Which thickness of a film with (010) faces gives Ta2VCN2 (Amm2) the required density of states near the Fermi level

We search for the thickness of a film with (010) faces that brings the density of states near the Fermi level of Ta2VCN2 (Amm2) to 0.50 states/eV per atom within 0.02 states/eV per atom, using LDA in SIESTA. The setup permits calculations at 4.5, 8.9, 13.4 and 17.8 Å and at no other settings.

The search begins at 8.9 Å, which gives 0.75 states/eV per atom. That is too high, and one run does not show which way to go, so the second run uses 4.5 Å. It gives 0.79 states/eV per atom.

The change goes the wrong way. The next run, at 13.4 Å on the other side, gives 0.57 states/eV per atom. We need to go further in the same direction and run 17.8 Å, which returns 0.49 states/eV per atom. That meets the target of 0.50 states/eV per atom within the tolerance, and the search stops.